A lattice parameter a of 3.987 Å, within 0.002 Å, was sought for ZnPb2S3 (P-3m1) by varying the pressure. All runs were performed with PBE in VASP. The settings available for the runs are limited to 0, 0.5, 1, 1.5 and 2 GPa.

The first run, at 0 GPa, gave 4.012 Å. The result up to this point was too high. This, together with the fact that pressure usually shortens the lattice parameters, led to 0.5 GPa being calculated next, and 4.000 Å was obtained.

A straight line through the last two runs reaches the target at about 1.04 GPa. The nearest available setting, 1 GPa, gave 3.988 Å. With this, the target was reached to within the tolerance after three runs in total.